Using r2SCAN as run in VASP 6.6.1, calculations are performed for MgMn6Sn6 (P6/mmm) at several values of the share of Sn replaced by Ge until its mean nearest-neighbour distance lies within 0.0100 Å of 2.8273 Å. It should be kept in mind that the runs are restricted to the settings 0, 16.7, 50, 83.3 and 100 %.

The first calculation, at 100 %, gives 2.5502 Å. With the first run at an extreme setting and its value too low, all remaining choices lay on one side. Of these, 50 % was taken next. Its result was 2.6498 Å. This moved towards the target without reaching it. Continuing in the same direction, a run at 0 % gives 2.8288 Å. This is within the tolerance, and the search ends here after three runs. If the results are interpolated, the setting for exactly 2.8273 Å comes out at roughly 0.4 %.